Using the biaxial strain in the (11-20) plane to bring the minimum direct gap of KSrCO3F (P-6m2) to a wanted value

Suppose we need KSrCO3F (P-6m2) with a minimum direct gap of 4.129 eV, within 0.008 eV. Which biaxial strain in the (11-20) plane achieves this? Calculations with PBE in SIESTA will tell. Calculations are available only at the following settings: 0, +1, +2 and +3 %.

We begin at +2 % and obtain 4.071 eV. The value is too low, but one result does not show the direction. A second run at 0 % gives 4.178 eV. Drawing a straight line through the last two points gives an estimate of about +0.9 %. We run the nearest setting, +1 %, and get 4.127 eV. Here the result meets the target within the tolerance, and the search is complete after three runs.